This section searches 10 crystals of space group Pm for one with a minimum direct gap of 1.003 eV. A deviation of 0.030 eV is allowed. Each candidate is calculated separately with HSE06@PBE in GPAW. A relaxation with rVV10 was done first. The calculations here use the resulting structures.

The table below shows the known mean atomic mass of each candidate.

| candidate | mean atomic mass (u) |
|---|---|
| GeSnTeSe | 99.5 |
| Pt2Sn2Se5S3 | 93.2 |
| Ge2Sn2TeSe2S | 87.5 |
| Pb4Te2SeS | 149.4 |
| Ge3SnSe2S2 | 69.8 |
| WMo3O12 | 41.5 |
| Pb4TeSeSO | 135.4 |
| Ge3SnTe2Se2 | 93.7 |
| Ge2Pb2TeSe2S | 109.7 |
| Sn4TeSeS2 | 93.2 |

Among crystals of space group Pm, a higher mean atomic mass mostly goes with a smaller minimum direct gap. This is known from earlier results. It helps us choose the next candidate.

The search begins with Ge2Pb2TeSe2S. Its minimum direct gap is 0.822 eV.

Since the value is too low, the search moves to a lower mean atomic mass. The next candidate is GeSnTeSe, with 99.5 u. It gives 0.763 eV.

The result for GeSnTeSe moved away from the target, against the rule of thumb. So the mean atomic mass is not all that counts. The search continues. Since the value is too low, the search moves to a lower mean atomic mass. The next candidate is Pt2Sn2Se5S3, with 93.2 u. It gives 1.470 eV.

The value lies above the target. A crystal with a higher mean atomic mass is therefore next. This is Ge3SnTe2Se2, at 93.7 u. The result is 0.998 eV.

The result lies within the tolerance. This crystal is the answer, found after four runs.